## Pressure as a means of setting the entropy at 298 K of AlIr (CsCl type)

At what pressure does the entropy at 298 K of AlIr (CsCl type) reach 26.96 J/(K·mol of atoms), within 0.20 J/(K·mol of atoms)? We answer this with PBE calculations in Quantum ESPRESSO. Runs are limited to 0, 2.5, 5 and 10 GPa, and no intermediate settings are available.

The first run, at 0 GPa, gives 28.40 J/(K·mol of atoms). At the extreme setting used first, the value was too high. Settings on one side are therefore the only ones left, and 2.5 GPa was tried next. It gave 27.89 J/(K·mol of atoms). A linear estimate from the last two results places the target near 7.1 GPa. We therefore run at 5 GPa, the closest available setting, and obtain 27.43 J/(K·mol of atoms). The last step went the right way but not far enough, so the next run is at 10 GPa, further on. It gives 26.59 J/(K·mol of atoms). No setting meets the tolerance. The target of 26.96 J/(K·mol of atoms) lies between the results for the neighbouring settings 5 GPa and 10 GPa, but neither is close enough. The closer of the two is 10 GPa, with 26.59 J/(K·mol of atoms), and a straight line between the two results reaches the target at about 7.8 GPa.